Among 13 crystals of space group Pmm2, which one has a density of 3.682 g/cm³, within 0.300 g/cm³? PBE calculations in GPAW are run for one candidate at a time. Known mean atomic mass for each candidate:

| candidate | mean atomic mass (u) |
|---|---|
| CsScTeSe | 96.1 |
| AlGaIn2As4 | 78.3 |
| TiNbSiGe | 60.4 |
| In4SbAs3 | 100.7 |
| TaNbAsP | 94.9 |
| ZrSi5Ge2C4 | 35.4 |
| ZrTi3Si4 | 43.4 |
| InCdAg2 | 110.7 |
| Cd3Pt3Sn2 | 145.0 |
| AgIrW2 | 166.9 |
| ZrTiNb2Si4 | 54.7 |
| Ca2ZrTiO6 | 31.5 |
| AlBSbAs | 58.6 |

Among crystals of space group Pmm2, those with a higher mean atomic mass mostly have a higher density. The search uses this.

TaNbAsP is calculated first. It gives 9.389 g/cm³. This is too high. The next candidate is Ca2ZrTiO6, whose mean atomic mass is lower, at 31.5 u. It gives 3.825 g/cm³. That matches 3.682 g/cm³. Search done after two runs.